At what share of I replaced by Br does the mean nearest-neighbour distance of Cd2I3Cl (single layer) reach 2.685 Å, within 0.006 Å? This is determined by calculations with LDA in VASP 6.6.1. The runs are restricted to the settings 0, 33.3, 50, 83.3 and 100 %. Intermediate values cannot be computed.

At 83.3 %, the first calculation yields 2.706 Å. Since the result lies above the target and the direction is not yet known, a second run is made at 33.3 %, giving 2.755 Å. Going the other way, to 100 %, gives 2.688 Å. The run at 100 % gives 2.688 Å, which meets the target. Three runs were needed in total.

All runs described above are listed below in the order in which they were made.

```
share replaced (%)	mean nearest-neighbour distance (Å)
83.3	2.706
33.3	2.755
100	2.688
```